Question for this entry: at which share of Si replaced by Ge does the lattice parameter a of SiO2 (P4_2/mnm) come to 4.16 Å (within 0.01 Å)? I answer it with LDA runs in VASP 6.6.1. Runs are possible at 0, 25, 50, 75 and 100 % and at no other setting.

At 100 % the result is 4.38 Å.

My starting point was already at the end of the range, and the result there was too high. That leaves only one direction to go, so the next run was 50 %, which gave 4.27 Å.

The last two runs, joined by a straight line, point to about 0 %. The closest I can take is 0 %, which gives 4.16 Å.

This is within tolerance, so the search ends after three runs.